# Matching a required volume per atom among crystals that contain nickel

A volume per atom of 14.75 Å³, within 0.20 Å³, is the target for a search among 13 crystals that contain nickel. The calculations use PBEsol in VASP 6.6.1, one candidate after another.

The table lists the known mean atomic mass of every candidate.

| candidate | mean atomic mass (u) |
|---|---|
| CoNiRuGe6 (P3m1) | 72.72 |
| Co2NiPtGe4 (Pm) | 82.77 |
| Ni2Cu2N (P4/mmm) | 51.70 |
| NiCu5 (P-6m2) | 62.74 |
| CoNi2B3 (Cmcm) | 34.79 |
| Fe2NiMo2Si4 (P3m1) | 52.74 |
| NiS (R3m) | 45.38 |
| NiCu (P4/mmm) | 61.12 |
| Zn4CdNiAu2 (R-3m) | 103.32 |
| Al2NiAg (R3m) | 55.13 |
| CoNi9Pt2 (P4/mmm) | 81.44 |
| NbVNi4 (Pmmn) | 63.10 |
| Fe2CoNi (P3m1) | 57.33 |

Among crystals that contain nickel, a higher mean atomic mass has mostly gone with a larger volume per atom in earlier results, and the search uses this as a guide.

The calculation for CoNi2B3 comes first and yields 7.75 Å³. To raise the result, a crystal with a higher mean atomic mass is taken: CoNi9Pt2 (81.44 u). Its result is 11.25 Å³. Too low, so the search moves to a higher mean atomic mass. The choice is Zn4CdNiAu2, with 103.32 u, which gives 14.83 Å³. This crystal meets the target of 14.75 Å³ within the tolerance and is the one that was looked for.